The task is to find, among 14 crystals that contain selenium, one with a band gap of 1.239 eV to within 0.100 eV. Candidates are calculated one by one with GLLB-SC in GPAW 26.7.0. The crystal structures had previously been relaxed with r2SCAN. Each candidate's mean atomic mass, known beforehand, is given in the table below.

```
candidate            mean atomic mass (u)
Mg3ZnCd4Te5Se3 (Pm)                    91
ZnCd2SeS2 (Imm2)                       72
Ba2GeSe2S2 (P2_1/m)                    81
MgCdSeS (P3m1)                         62
Al2Se3 (I4_1md)                        58
ZrHfSe4 (P2_1/m)                       98
CdPb3Se4 (C2/m)                       131
Cd6TeSeS4 (Cm)                         84
Cd6Te3Se2S (P3m1)                     104
Sn2Pb4Te4SeS (Cm)                     141
BaSe (rock salt)                      108
Zn4Cd4Te5Se3 (Pm)                      99
ZnIn2Se4 (I-4)                         87
Zn4TeSe2S (I-42m)                      72
```

Earlier results for crystals that contain selenium show that those with a higher mean atomic mass mostly have a smaller band gap. This guides the choice of candidate. The first candidate is ZnIn2Se4, with a band gap of 2.025 eV. The result exceeds the target. The next candidate is therefore Cd6Te3Se2S, whose mean atomic mass is higher at 104 u, and it yields 0.670 eV. A linear estimate from the last two results places the target near a mean atomic mass of 97 u. The closest remaining candidate is ZrHfSe4, at 98 u, which yields 1.380 eV. Linear estimation from the last two results points to a mean atomic mass near 99 u. Zn4Cd4Te5Se3, whose mean atomic mass is 99 u, is the closest left, and it gives 1.196 eV. With the target of 1.239 eV met within the tolerance, the search ends here, after four runs, with this crystal.